### A crystal of required density, sought among crystals that contain chlorine

Among 15 crystals that contain chlorine, one is sought whose density lies within 0.200 g/cm³ of 2.678 g/cm³. The density is obtained candidate by candidate from MACE-MPA-0+D3(BJ) calculations in MACE. Each candidate's mean atomic mass, known beforehand, is given in the table below.

```
candidate             mean atomic mass (u)
Hg3Bi2S2Cl8 (C2/m)                      91
MgCdCl4 (C2/m)                          46
ZrNCl (Pmmn)                            47
CuAsPCl (P3m1)                          51
Na4BrCl3 (I4/mmm)                       35
Rb2ZnNiCl6 (P-3m1)                      51
HgCl (I4/mmm)                          118
YCl3 (C2/m)                             49
K5SeCl3 (P-62m)                         42
RbZnCl3 (P6_3/mmc)                      51
SiPbCl6 (P312)                          56
NaCl (P6_3/mmc)                         29
Na2ScH4ClO4 (P4/nmm)                    16
Cs3BiCl6 (Fm-3m)                        82
Cs2Pb2Br3Cl3 (Fmmm)                    103
```

For crystals that contain chlorine, earlier calculations indicate that the density is mostly higher where the mean atomic mass is higher. The selection of candidates follows this trend.

The first candidate is HgCl, with a density of 6.931 g/cm³.

The value lies above the target, so Na4BrCl3, whose mean atomic mass of 35 u is lower, is calculated next, giving 2.530 g/cm³.

That result is within the tolerance, and this crystal is therefore the one sought.